**Picking a crystal with a given ionisation energy from films that contain scandium**

Goal: among 11 films that contain scandium, find one whose ionisation energy is 8.05 eV, allowing 0.07 eV either way. We run PBEsol in SIESTA for one candidate at a time. The crystal structures had been relaxed with r2SCAN before these calculations.

We start from the band gap of the candidates, which earlier calculations have already provided.

| candidate | crystal structure | film | band gap (eV) |
|---|---|---|---|
| Sc2GeTe4(100) | I-4m2 | 8.7 Å | 0.549 |
| YSc4N5(100) | C2/m | 18.6 Å | 0.264 |
| ScAlN2(010) | Cm | 15.2 Å | 2.675 |
| Sc3Al2N5(100) | C2/m | 13.2 Å | 0.864 |
| Sc2O3(0001) | R-3c | 9.6 Å | 4.109 |
| ScInO3(11-20) | P3m1 | 6.7 Å | 1.989 |
| YSc2AlInN5(010) | Imm2 | 9.2 Å | 0.855 |
| MgScGaO4(11-20) | R3m | 4.9 Å | 3.112 |
| Sc2AlIn3N6(010) | C2/m | 9.6 Å | 0.436 |
| ScInN2(11-20) | P3m1 | 8.9 Å | 1.284 |
| ScGaN2(11-20) | P3m1 | 8.4 Å | 1.862 |

Among films that contain scandium, a larger band gap has mostly gone together with a higher ionisation energy in earlier results, which helps guide the choice here.

The first candidate is YSc2AlInN5(010), and its ionisation energy comes out as 3.74 eV. Too low, so the next candidate should have a larger band gap. We take Sc2O3(0001) (4.109 eV) and get 8.06 eV. This crystal meets the target of 8.05 eV within the tolerance, and the search ends.